### Finding the biaxial strain in the (010) plane that gives TiW (Cmmm) a target volume per atom

I searched for the biaxial strain in the (010) plane at which the volume per atom of TiW (Cmmm) comes to 16.164 Å³, with a tolerance of 0.020 Å³, running r2SCAN in the unnamed plane-wave code. My runs are limited to 0, +1, +2 and +3 %, with nothing in between.

At 0 % the first calculation gives 16.006 Å³. The result so far is too low, and stretching a crystal usually gives it more volume. That points to +2 %, and the run there gave 16.317 Å³. The straight line through the last two results hits the target around +1.0 %. The closest setting is +1 %, and that gives 16.161 Å³. That falls inside the tolerance, and the search took three runs in total.